## Tuning the volume per atom of Co2Ru4WMo (P-6m2) by biaxial strain in the (0001) plane

The aim is to find the biaxial strain in the (0001) plane at which the volume per atom of Co2Ru4WMo (P-6m2) reaches 13.909 Å³, within 0.040 Å³. This is determined by a series of PBE calculations in VASP 6.6.1. Within this study, a crystal can be evaluated at -2, -1, 0, +1 and +2 % only.

The search begins at 0 %, where the result is 13.748 Å³. So far the value is too low. It is known that stretching a crystal usually gives it more volume. The search therefore moves to +2 %, and the result is 14.107 Å³. According to a linear estimate based on the last two runs, the target should be met at about +0.9 %. At +1 %, the nearest setting that can be used, the result is 13.928 Å³. This is within the tolerance around the target, and no further runs are needed. The search required three runs in total.